**Dependence of the minimum direct gap of SrAlSiH (P3m1) on the biaxial strain in the (0001) plane**

To find the biaxial strain in the (0001) plane for which the minimum direct gap of SrAlSiH (P3m1) is 1.404 eV (within 0.009 eV), I ran a series of PBEsol+D3(BJ) calculations in VASP. Only -2.25, -1.5, -0.75 and 0 % can be used as settings.

Starting at -2.25 %, I obtain 1.491 eV.

First run: an extreme setting, and the value is too high. There is nothing further out in that direction, so the search moves the other way. -0.75 % gives 1.403 eV.

The value is within the tolerance, so the search was complete after two runs.

Interpolated between the calculated points, the setting for exactly 1.404 eV is roughly -0.767 %.